# Matching a required formation energy within crystals of space group P2

We calculate the formation energy of 13 crystals of space group P2 one by one with PBEsol in VASP until one lands within 0.10 eV/atom of −0.90 eV/atom. We have the mean atomic mass for all candidates in advance, as listed here.

```
candidate      mean atomic mass (u)
HfTaVSi6                       64.3
ZrHfTiSiO8                     39.5
YTaNbAlO8                      43.1
LaLuTaNbO8                     59.6
Hf3SnS8                        75.9
HfMn3Fe3SiGe5                  69.4
HfTi2GeO8                      39.6
SiGeCO6                        23.2
TiNbVSi6                       40.0
LuScTaNbO8                     51.8
GeSn3Pb4                      157.2
Ge3SnO8                        38.7
HgZnTe2                       130.3
```

Among crystals of space group P2, those with a higher mean atomic mass mostly have a higher formation energy, according to earlier results. We use this to choose the next candidate. We start with YTaNbAlO8, which gives −3.09 eV/atom. The value undershoots, so we select HgZnTe2, whose mean atomic mass of 130.3 u is higher. This gives −0.17 eV/atom. The result exceeds the target. We move to a lower mean atomic mass and take Hf3SnS8 (75.9 u), which yields −1.19 eV/atom. After three runs, the search stops with no hit. The rule that guides it points to a mean atomic mass from 75.9 u to 130.3 u, and the remaining candidates all lie outside that window. Hf3SnS8 comes closest, with −1.19 eV/atom.